Using VASP 6.6.1 and r2SCAN, we sought the biaxial strain in the (001) plane at which the in-plane stress of Si2GeC (P-4m2) comes to -1.977 GPa, with a tolerance of 0.400 GPa. No setting other than -2, -1, +1 and +2 % can be run.

The run at -2 % comes first and gives -3.810 GPa.
-1 % is run next, because the value is too low and more stretching needs more tensile stress. It gives -1.940 GPa.
That is within tolerance, so no further run is needed. The search took two runs.
Exactly -1.977 GPa would follow at roughly -1.02 %, interpolated between runs.